The question is which strain along [11-20] under uniaxial stress brings the band gap of Ga5As3P2 (R3m) to 0.780 eV, within 0.009 eV. It is answered by PBEsol calculations carried out with VASP. Runs are available at 0, +0.75, +1.5 and +2.25 % and at no intermediate or further settings.

The run at 0 % is the first and gives 0.838 eV. With the first run at the edge of the range giving too high a value, the search could only move in one direction. +0.75 % was therefore used next and gave 0.780 eV. This is sufficiently close to the target of 0.780 eV, so the search ends after two runs.